# Determination of the pressure at which BiVO4 (I4_1/amd) attains a target maximum zone-centre phonon frequency without LO shift

The question addressed was at which pressure the maximum zone-centre phonon frequency without LO shift of BiVO4 (I4_1/amd) attains 904.79 cm⁻¹, within 3.00 cm⁻¹. It was answered by PBEsol calculations performed with VASP. No runs can be carried out except at 0, 3, 6, 9 and 12 GPa.

The search was started at 0 GPa. The result was 861.57 cm⁻¹. A value below the target was obtained in the first run, which used a setting at one end of the range. The search is therefore continued on the one remaining side, with 3 GPa. The result is 878.45 cm⁻¹. Drawing a straight line through the last two points yields about 7.7 GPa for the target. The next run was therefore performed at 9 GPa, giving 906.87 cm⁻¹. This lies within the tolerance, and the search is ended.

The runs are summarized below in chronological order.

| pressure (GPa) | max. phonon at Γ, no LO shift (cm⁻¹) |
|---|---|
| 0 | 861.57 |
| 3 | 878.45 |
| 9 | 906.87 |